Finding the share of N replaced by C that gives Ga3AlN4 (Pm) a chosen lattice parameter b

This part searches for a value of the share of N replaced by C that brings the lattice parameter b of Ga3AlN4 (Pm) to 3.2122 Å. Results within 0.0020 Å count as a match. The method is CHGNet 0.3.0, and the program is the chgnet package. We were limited to runs at 0, 6.25, 12.5 and 25 %.

The search begins at 12.5 %. Here the result is 3.2282 Å. This is too high. One result is not enough to tell which way to change the setting. I therefore tried 6.25 %, which gives 3.2119 Å.

The result matches 3.2122 Å within the tolerance. So the search stops after two runs. An interpolation between the runs gives about 6.37 % for exactly 3.2122 Å.